Choosing the biaxial strain in the (111) plane for a target in-plane stress in CdTe (rock salt)

Our goal here: an in-plane stress of 0.642 GPa for CdTe (rock salt), within 0.100 GPa, by choosing the right biaxial strain in the (111) plane. All runs are done with r2SCAN in VASP 6.6.1. The available settings are -1.5, -0.75, +0.75 and +1.5 %. Nothing in between can be computed.

The first run, at -1.5 %, gives -1.191 GPa.

The result so far is too low. Since more stretching needs more tensile stress, the next run uses +0.75 %, which gives 0.586 GPa. That falls within the tolerance, so the search is finished.